We have 11 crystals that contain gallium. We want one whose formation energy is −0.3902 eV/atom, give or take 0.0300 eV/atom. The formation energy comes from PBEsol calculations in VASP, one crystal after another. Each candidate's volume per atom has been calculated before. The values are listed below.

```
candidate,structure,volume per atom (Å³)
AlGaIn2P4,I-4,22.640
ScAlGaInN4,Imma,10.361
GaSe,rock salt,20.008
GaAu2Sn2Sb,P-4m2,23.654
AlGa3Sb2As2,Cm,25.698
AlGaCu2Se2S2,C2,19.737
GaIn4BAs3P3,Cm,23.013
GaMo4Se8,F-43m,19.949
LaGa6,P4/nbm,19.544
AlGa4Sb3As2,R3m,26.405
GaCuSi2O6,C2/c,13.663
```

For crystals that contain gallium, a larger volume per atom mostly means a higher formation energy. We use this to choose the next candidate.

1. First candidate: GaMo4Se8. Result: −0.6183 eV/atom.
2. Since the result is too low, we choose a crystal with a larger volume per atom. This is AlGaIn2P4, at 22.640 Å³. Its result is −0.3422 eV/atom.
3. This is too high. So the next crystal should have a smaller volume per atom. We take GaSe, with volume per atom 20.008 Å³. It gives −0.3915 eV/atom.

So the search ends with this crystal, close enough to −0.3902 eV/atom.